Locating a given electron affinity among films that contain sulfur

The aim was to find which of 11 films that contain sulfur had an electron affinity of 3.91 eV, within 0.07 eV. The electron affinity was calculated with LDA in GPAW for one candidate at a time.

The table below gives the band gap of every candidate, as known from previous calculations.

\begin{tabular}{lrrr}
\hline
candidate & crystal structure & film & band gap (eV) \\
\hline
SrCa2S3(001) & – & 9 Å, Ca at the surface & 2.32 \\
Li2Bi2Se3S(100) & Imm2 & 8.4 Å & 0.64 \\
Cd2TeS(11-20) & P3m1 & 6.5 Å & 1.68 \\
Sc2SeS2(100) & I-4m2 & 7.6 Å & 0.45 \\
Zn3SeS2(010) & Cc & 17.2 Å & 2.04 \\
NaAg2SbS4(100) & I-42m & 15.2 Å & 0.80 \\
MgHgS2(11-20) & R3m & 4.1 Å & 2.49 \\
Hg3TeS2(11-20) & P3m1 & 4.3 Å & 1.21 \\
Ga2S3(100) & Imm2 & 12.6 Å & 1.80 \\
MgS(10-10) & wurtzite & 7.0 Å & 3.25 \\
K2S(111) & antifluorite & 12.5 Å & 2.17 \\
\hline
\end{tabular}

Among films that contain sulfur, a larger band gap had been found mostly to go with a smaller electron affinity in earlier results. The search made use of this trend.

The search began with NaAg2SbS4(100), which gave an electron affinity of 4.79 eV.

As the value exceeded the target, the next candidate was Cd2TeS(11-20), whose band gap was larger at 1.68 eV. The result was 4.15 eV.

A linear estimate based on the last two results gave a band gap of about 2.01 eV. The candidate Zn3SeS2(010), with 2.04 eV, was closest and resulted in 3.99 eV.

By a linear estimate from the two latest results, the target corresponds to a band gap of about 2.22 eV. The closest remaining candidate, K2S(111) at 2.17 eV, yielded 1.33 eV.

The search ended without a match. The results so far, together with the rule that guided the search, placed the band gap of the wanted crystal between 2.04 eV and 2.17 eV, but none of the untried candidates had a band gap in that range. The closest result was that of Zn3SeS2(010), at 3.99 eV.